Matching a wanted density within crystals that contain tellurium

This search runs through 9 crystals that contain tellurium one by one. It stops at a density of 6.812 g/cm³, within 0.100 g/cm³. All calculations use PET-OMat-S+D3(BJ) in UPET 0.3.1.

The mean atomic mass of all candidates is already at hand:

```
candidate,mean atomic mass (u)
AlCuTe2 (I-42d),86
Mg5TeSe4 (I-4m2),57
W4TeSe4S3 (P3m1),106
Bi2Sb2TeSe4S (Pm),114
Mo2TeSe3 (P-6m2),93
W3MoTe2Se4S2 (Pm),107
Sb2TeSeS (P2/m),96
LiInBi8Te14 (P2/m),149
Hg4Te3Se (Cm),158
```

Among crystals that contain tellurium, a higher mean atomic mass mostly goes with a higher density. Earlier results show this. The choice of candidate follows it.

The opening candidate, AlCuTe2, yields 5.357 g/cm³. The result is too low. Next is Bi2Sb2TeSe4S, with a higher mean atomic mass (114 u). It gives 6.758 g/cm³. This is the crystal sought. The search ends after two runs.